The band gap of crystals that contain hafnium and how to select by it

The task is to pick from 10 crystals that contain hafnium the one whose band gap comes within 0.100 eV of 1.915 eV. Calculations with PBEsol in Quantum ESPRESSO are run for one candidate at a time.

From earlier calculations we have the formation energy for each candidate. These values are shown below.

```
candidate           formation energy (eV/atom)
BaNaHfBiO6 (F-43m)                     −2.2593
ZrHf2C3 (C2/m)                         −0.9907
HfSnO4 (P-4m2)                         −2.6016
HfSiGe2O8 (P2/m)                       −2.3851
Hf2NbN3 (I4/mmm)                       −1.7209
Hf2CN4 (P-3m1)                         −1.2519
Hf2TiN3 (P-3m1)                        −1.9353
HfTaSi (Ima2)                          −0.6904
HfNb3 (P-6m2)                           0.2962
Ba2ZrHfO6 (Fm-3m)                      −3.4379
```

For crystals that contain hafnium, earlier results indicate that formation energy and band gap mostly run against each other. A higher formation energy tends to mean a smaller value of band gap, and we let this steer the search.

For ZrHf2C3, our first candidate, the result is 0.000 eV. This is too low, so we turn to a crystal with a lower formation energy: HfSnO4, whose formation energy is −2.6016 eV/atom. It gives 1.882 eV. With this result the search ends, since the crystal matches the target of 1.915 eV.